Finding the pressure at which AlN (wurtzite) has the band gap we want

Take AlN (wurtzite). We change its pressure until the band gap is 5.33 eV, within 0.01 eV. The calculations are mBJ, done in VASP. The geometries were fixed in advance. They had been relaxed with PBEsol. There are runs at 0, 1.5, 3, 4.5 and 6 GPa. Those are the only settings we can use.

First try: 3 GPa. That gives 5.46 eV. The value is above the target. We do not yet know the direction, so the next run is at 0 GPa. That gives 5.33 eV. That is close enough to the target. The search took two runs.